For MgZn4O5 (Cm), I searched for the biaxial strain in the (100) plane that brings the in-plane stress to -3.53 GPa ± 0.40 GPa. All runs used SevenNet-l3i5 in SevenNet 0.13.0. Only the settings -2, -1, +1 and +2 % are open to me for calculations.

I began with a run at +2 %, which gave 3.57 GPa. So far the result is too high. It is known that more stretching needs more tensile stress. On that basis I continued with +1 %, which gave 1.80 GPa. From a straight line through the last two runs I expected the target near -2.0 %. The run at -2 %, the nearest setting, gave -3.63 GPa. The result lies within the tolerance of the target, so no further runs are needed.